Finding the biaxial strain in the (100) plane that gives ScPb2SbO6 (P4/mmm) a chosen minimum direct gap

The goal here is to find the biaxial strain in the (100) plane at which ScPb2SbO6 (P4/mmm) has a minimum direct gap of 2.58 eV, within 0.01 eV. We answer this with r2SCAN, using VASP. The runs can only be made at the following settings: 0, +1.2, +2.4 and +3.6 %.

The first run, at 0 %, gives 2.76 eV. The first run was made at an extreme setting, and the result was above the target. This leaves settings on one side only. We therefore try +2.4 % next and obtain 2.57 eV. With this result close enough to 2.58 eV, the search ends after two runs. Between the runs, an interpolation gives about +2.27 % as the point where the value equals 2.58 eV exactly.